## Searching crystals that contain selenium for a wanted minimum direct gap

Which of 10 crystals that contain selenium has a minimum direct gap of 1.6 eV, within 0.1 eV? We calculate the minimum direct gap for one candidate at a time, with G0W0@PBEsol in VASP. Before these calculations, the structures had been relaxed with a different method, PBE.

We already have the mean atomic mass for all of them, as listed below.

\begin{tabular}{lr}
\hline
candidate & mean atomic mass (u) \\
\hline
CaTiSeO2 (P3m1) & 40 \\
MgZn2SeS2 (P3m1) & 50 \\
Pb4Se3S (Pm-3m) & 137 \\
Li2Se (antifluorite) & 31 \\
ZnSe (zinc blende) & 72 \\
ZnCdSeS (Pmm2) & 72 \\
Zn2SeS (P-4m2) & 60 \\
Na3NbSe4 (I-43m) & 60 \\
Zn2SeS (P3m1) & 60 \\
Sc2GeSe4 (I-4m2) & 68 \\
\hline
\end{tabular}

Earlier results for crystals that contain selenium show that those with a higher mean atomic mass mostly have a smaller minimum direct gap. We use this to guide the choice.

We start with Zn2SeS (P-4m2). Its minimum direct gap comes out as 2.4 eV.

The result is above the target, so we move to a higher mean atomic mass. The crystal ZnCdSeS, at 72 u, gives 1.6 eV.

This is the crystal we were looking for.